Searching crystals of space group I-4 that contain arsenic for a chosen elastic constant C11

This search goes through 9 crystals of space group I-4 that contain arsenic to find one with an elastic constant C11 of 105 GPa, within 2 GPa. Candidates are calculated one by one with PET-OMAD-S, using UPET. The following table gives the formation energy of the candidates, taken from earlier calculations.

```
candidate   formation energy (eV/atom)
GaIn2SbAs4                     -0.0071
Cd2SiGeAs4                     -0.0762
VInHg2As4                       0.0916
VZn2InAs4                      -0.0198
Al5AsP4                        -0.5403
AlIn4SbAs4                     -0.2059
NaLiAsPN4                      -0.4492
BeCdSi2As4                     -0.1198
VInCd2As4                       0.0126
```

The choice is guided by earlier results for crystals of space group I-4 that contain arsenic. In these, the crystals with a higher formation energy mostly have a lower elastic constant C11.

First, VInCd2As4 is calculated. The result is an elastic constant C11 of 74 GPa. The value is short of the target, so a crystal with a lower formation energy comes next. For AlIn4SbAs4, with -0.2059 eV/atom, the result is 80 GPa. This is too low, so the next candidate should have a lower formation energy. We take NaLiAsPN4, whose formation energy is -0.4492 eV/atom. It gives 227 GPa. No crystal was found. To see why the search stops, compare two facts. First, the results so far and the search rule require a formation energy between -0.4492 eV/atom and -0.2059 eV/atom. Second, none of the candidates not yet tried lies in that range. The result nearest to the range was 80 GPa, for AlIn4SbAs4.